A step-by-step search among crystals that contain zinc for a target maximum zone-centre phonon frequency without LO shift

Here is our question. Which of 15 crystals that contain zinc has a maximum zone-centre phonon frequency without LO shift of 514 cm⁻¹, within 20 cm⁻¹? We calculate the maximum zone-centre phonon frequency without LO shift for one candidate at a time, using MACE-MPA-0 in MACE. We already know the bulk modulus for every candidate from earlier calculations. Here they are.

```
candidate    structure  bulk modulus (GPa)
Mg2ZnHgO4         P4mm               116.6
ZnIn4CuO8        F-43m               122.4
ZnNiRu2         P4/mmm               184.9
ZnBe3O4           Amm2               157.7
CaZnPt3O8          R3m               119.5
Zn6TeSe4S         P3m1                55.0
Zn2AlAgTe4       I-42m                41.1
Zn2BeSe3          Immm                74.8
Zn5Te2SeS2         R3m                48.6
ZnAlNO          Pca2_1               155.2
ZnCdHgTe3           Cm                37.2
Mg3ZnO4           R-3m               153.7
Mg2Zn3CdSe6       P3m1                49.3
ZnCd2O3           Immm               136.4
MgZnSi2Sb4         I-4                46.7
```

Here is a useful pattern from earlier results. Among crystals that contain zinc, the maximum zone-centre phonon frequency without LO shift is mostly higher when the bulk modulus is higher. This guides the search.

We start with ZnAlNO. The calculation gives 719 cm⁻¹.

The value lies above the target. The next candidate should have a lower bulk modulus. Mg2ZnHgO4 has 116.6 GPa, and it gives 524 cm⁻¹.

That is a match. The crystal meets the target of 514 cm⁻¹, and the search ends after two runs.